At which biaxial strain in the (10-10) plane does the mean nearest-neighbour distance of Pd2Ge (P-62m) reach 2.4858 Å, within 0.0020 Å? Calculations with PBEsol in VASP answer this. Only the values 0, +1.5, +3 and +4.5 % can be sampled in the calculations.

We start at 0 %. The result is 2.5199 Å.

Run one used the outermost setting, and the value came out too high. The remaining settings are all on one side. The search moved to +3 %. This run gave 2.4989 Å.

A straight line through the last two runs reaches the target at about +4.9 %. The nearest available setting is +4.5 %, which gives 2.4871 Å.

This result lies close enough to the target of 2.4858 Å. The search stops after three runs.